## Finding the number of layers at which MoTe2 (P6_3/mmc) reaches a target band gap

This section seeks the number of layers that brings the band gap of MoTe2 (P6_3/mmc) to 0.80 eV, within 0.01 eV. The calculations are done with vdW-DF2 in SIESTA. Before these calculations, all structures were relaxed with rVV10. Only the settings 1, 2, 3 and 4 layers were available for the runs.

Starting at 1 layer, the calculation gives 0.99 eV.

A value that is too high at an end of the range leaves just one direction to go. So the search moves to 3 layers. This run gives 0.83 eV.

The direction was right but the step too small, so the run continues further at 4 layers, which yields 0.79 eV.

The tolerance is satisfied at this point, which concludes the search.